Sought: the isotropic strain at which SrTiO3 (cubic perovskite) has a band gap of 1.66 eV, within 0.01 eV. Calculated with PBE in the unnamed code. Runs are possible only at the following settings: -1.14, -0.72, 0, +0.9 and +3.08 %.

A first run at +0.9 % yields 1.79 eV.

This is too high, and one run does not show which way to go. A second run at +3.08 % gives 1.66 eV.

That is close enough to the target, so the search stops here.